Looking through crystals that contain phosphorus for the right minimum optical phonon frequency

The search ran over 13 crystals that contain phosphorus, looking for a minimum optical phonon frequency of 162 cm⁻¹ within 4 cm⁻¹. Candidates were calculated one after another with LDA in GPAW 26.7.0.

The table below gave the bulk modulus for every candidate, taken from earlier calculations.

\begin{tabular}{lr}
\hline
candidate & bulk modulus (GPa) \\
\hline
Nb2AsP (Imm2) & 199 \\
In3As2P (C2) & 64 \\
GaAlP2 (P-4m2) & 91 \\
In4SbP3 (P-43m) & 62 \\
Al2GaAs2P (I-4m2) & 81 \\
TiCoP (half-Heusler) & 215 \\
AlGaSbP (Pmm2) & 71 \\
In4AsP3 (I-42m) & 69 \\
Al4As3P (P-43m) & 79 \\
LiZrSiP (P4/nmm) & 113 \\
AlGa2SbP2 (I-4m2) & 78 \\
AlTlAsP (P3m1) & 67 \\
InBP2 (P-4m2) & 107 \\
\hline
\end{tabular}

For crystals that contain phosphorus, earlier results suggested that when the bulk modulus was higher, the minimum optical phonon frequency was mostly higher too. That steered the choice. We started with InBP2, which gave 119 cm⁻¹. To bring the value up, the next pick had a higher bulk modulus. It was LiZrSiP, whose bulk modulus was 113 GPa, and the result was 128 cm⁻¹. With the result below the target, we chose Nb2AsP, which had a higher bulk modulus at 199 GPa, and got 162 cm⁻¹. That matched 162 cm⁻¹, which made this the crystal we had been after.